# Screening films with (110) faces by work function

We want to find, among 14 films with (110) faces, one with a work function of 0.93 eV give or take 0.10 eV. Each candidate is calculated in turn using SIESTA with RPBE.

From earlier calculations, the mean nearest-neighbour distance of every candidate is already known:

```
candidate          crystal structure                     film  mean nearest-neighbour distance (Å)
AlNi(110)                          –  10 Å, Al at the surface                                2.467
LaYMg2Ag4(110)                     –   10 Å, Y at the surface                                3.057
BSb(110)                 zinc blende                    5.5 Å                                2.287
Li5Ga6Ru5Si4(110)                  –  11 Å, Si at the surface                                2.554
WMoSi4(110)                     C2/m                    8.9 Å                                2.571
Al3Ni5Sn2(110)                     –  10 Å, Sn at the surface                                2.479
Zn2NiPt(110)                       –   9 Å, Ni at the surface                                2.558
Li5Ga6Ru5Ge4(110)                  –  11 Å, Ge at the surface                                2.602
AgAu(110)                     P4/mmm                   10.3 Å                                2.937
LaMgAg2(110)                       –  10 Å, La at the surface                                2.995
SrHg(110)                  CsCl type                    5.7 Å                                3.296
KNaAu2(110)                   P4/mmm                    8.0 Å                                3.184
Li5Ga6In4Ru5(110)                  –  11 Å, In at the surface                                2.621
LiGa2Ru(110)                       –  11 Å, Ga at the surface                                2.595
```

Previous results for films with (110) faces show work function mostly decreasing as mean nearest-neighbour distance increases, so the candidates are chosen with that in mind. Our first calculation is for WMoSi4(110), with a result of 4.81 eV. The result is above the target. Next is SrHg(110), whose mean nearest-neighbour distance is larger at 3.296 Å, and it comes out at 0.91 eV. SrHg(110) comes out at 0.91 eV, close enough to 0.93 eV. That completes the search in two runs.